## The biaxial strain in the (0001) plane at which AlGa5N6 (P3m1) reaches the target density

The aim is to find the biaxial strain in the (0001) plane at which AlGa5N6 (P3m1) has a density of 5.712 g/cm³, to within 0.007 g/cm³. Each run uses PBEsol in the unnamed plane-wave code. Only the settings -1.5, -1, -0.5 and 0 % can be computed.

At 0 %, the starting point, the result is 5.667 g/cm³. The current result is too low, and stretching a crystal usually lowers its density. This points to -0.5 % as the next setting. The run there gives 5.710 g/cm³. This meets the tolerance. The search is complete.